Tuning the minimum direct gap of GaInO3 (Cm) by biaxial strain in the (100) plane

We look for the biaxial strain in the (100) plane that brings the minimum direct gap of GaInO3 (Cm) to 1.015 eV, to within 0.010 eV, with PBE calculations run in VASP. The available settings are -3, -1.5, 0, +1.5 and +3 %, and no others.

The run at 0 % comes first and returns 1.114 eV. Too high. With a single point the direction is unknown, so we try +1.5 %, which gives 1.019 eV. The result is close enough to 1.015 eV, and the search ends here.